Calculations with MS2, performed in GPAW, were used to establish at which pressure the mean nearest-neighbour distance of Rh (fcc) came to 2.6537 Å within a tolerance of 0.0020 Å. The calculations were restricted to 0, 5, 10 and 15 GPa, and no other settings were available.

The search began at 0 GPa, where the result was 2.6833 Å.

The current value was too high, and because pressure usually brings the atoms closer together, the search turned to the side this implied. At 10 GPa the result was 2.6550 Å. This met the target of 2.6537 Å within the tolerance, and no further runs were made.